Here the aim is to find, among 13 crystals that contain aluminium, one with a mean nearest-neighbour distance of 2.57 Å, within 0.02 Å. The calculations use r2SCAN in the unnamed plane-wave code and cover one candidate at a time. The candidates and their known values of mean atomic mass are shown below.

\begin{tabular}{lr}
\hline
candidate & mean atomic mass (u) \\
\hline
La2AlRuO6 (P4/mmm) & 50 \\
AlRu3Mo2 (P4/mmm) & 87 \\
TaAl3Rh2 (P4mm) & 78 \\
Al4AsP3 (Amm2) & 34 \\
AlGaIn4Sb6 (P3m1) & 107 \\
AlIn2BAs4 (Cm) & 71 \\
NaAlO2 (R-3m) & 20 \\
Al2In2Sb3As (Cmm2) & 90 \\
Al4GaAs4P (R3m) & 51 \\
Al4Cu15 (P4/mmm) & 56 \\
Al3Ga2AsP4 (R3m) & 42 \\
YAlIn2O6 (R3) & 44 \\
AlP (zinc blende) & 29 \\
\hline
\end{tabular}

Earlier results for crystals that contain aluminium show that those with a higher mean atomic mass mostly have a larger mean nearest-neighbour distance. This guides the choice.

First, AlRu3Mo2 is calculated. The result is 2.63 Å.

The result is too high. The next candidate is TaAl3Rh2, with a lower mean atomic mass of 78 u. It gives 2.57 Å.

The value is close enough to 2.57 Å. This crystal is therefore the answer.